This section determines the strain along [1-100] under uniaxial stress for which GaAlP2 (P3m1) has a minimum direct gap of 1.949 eV, with a tolerance of 0.010 eV. The calculations were done with the unnamed plane-wave code at the r2SCAN level. Calculations are available only at the following settings: -1, 0, +1 and +2 %.

Run 1 at +2 % gives 1.836 eV.

Run 1 was made at an extreme setting. Its result falls short of the target, which leaves the settings on one side as the only candidates. +1 % follows and yields 1.947 eV.

The result is within the tolerance, so no further runs are needed. Total: two runs.